We search 12 single layers for one with an ionisation energy of 5.282 eV within 0.030 eV, calculating ionisation energy with PBE+D3(BJ) in VASP for one candidate at a time. The calculations used structures relaxed at the PBE level. Previously calculated band gaps for all candidates are as follows.

\begin{tabular}{lr}
\hline
candidate & band gap (eV) \\
\hline
Bi2S2O & 1.014 \\
Sb2S3 & 1.213 \\
Bi2Se2O & 1.033 \\
InAgI2 & 2.103 \\
SiAs & 1.710 \\
SiP & 1.903 \\
GaIn3Te2SeS & 1.261 \\
Bi2Te2O & 0.523 \\
BaSn2PbF8 & 4.369 \\
CuAgI2 & 1.724 \\
Si3AsP2 & 1.729 \\
Bi2S3 & 1.382 \\
\hline
\end{tabular}

Earlier results for single layers show that a larger band gap mostly accompanies a higher ionisation energy. This trend guides the choice of candidates.

The first calculation, for InAgI2, yields 5.567 eV. This is above the target, so the next candidate has a smaller band gap: Sb2S3, with a band gap of 1.213 eV. It gives 5.494 eV. Since the result is too high, the next candidate has a smaller band gap. Bi2Te2O, with 0.523 eV, gives 5.045 eV. The last two points, taken as linear, give a band gap of about 0.887 eV for the target. The nearest remaining candidate, Bi2S2O with 1.014 eV, gives 5.173 eV. The result is too low. Next is a crystal with a larger band gap: Bi2Se2O, with 1.033 eV. It gives 5.303 eV. This crystal is therefore identified as the one sought, and no further candidates are examined.